# Matching a desired effective hole mass within a set of crystals that contain scandium

This search goes through 14 crystals that contain scandium to find one with an effective hole mass of 2.6 mₑ within 0.1 mₑ. The calculations use PBE in Quantum ESPRESSO 7.5, one crystal at a time.

For each candidate, the band gap is already known from previous calculations. The values are:

```
candidate          band gap (eV)
Sc3AlO6 (Cm)                 3.7
ScAlBi2O6 (Imm2)             1.7
ScAl2Ga2N5 (P-1)             2.2
ScAl2Ga2N5 (P1)              1.9
Mg3Sc2N4 (C2/c)              1.8
Sc2BeP2S (P-6m2)             0.4
Sc6GaInN8 (Fmm2)             1.3
ScTi2AgO6 (I-42m)            1.5
YScAl2O6 (P4/mmm)            1.8
Y2ScInN4 (Pmmm)              0.6
Sc2AsPO8 (I-4m2)             3.9
YSc2GaN4 (I-4m2)             0.7
ScAlIn2N4 (Cm)               1.2
Sc4AlGaN6 (C2)               0.8
```

For crystals that contain scandium, previous results indicate that the effective hole mass is mostly larger where the band gap is larger. This trend is used to choose candidates. The first candidate is Sc2AsPO8, and its effective hole mass comes out as 3.3 mₑ. That is above the target, so we choose Sc3AlO6, whose band gap of 3.7 eV is smaller. It gives 2.5 mₑ. This crystal therefore meets the requirement, which completes the search.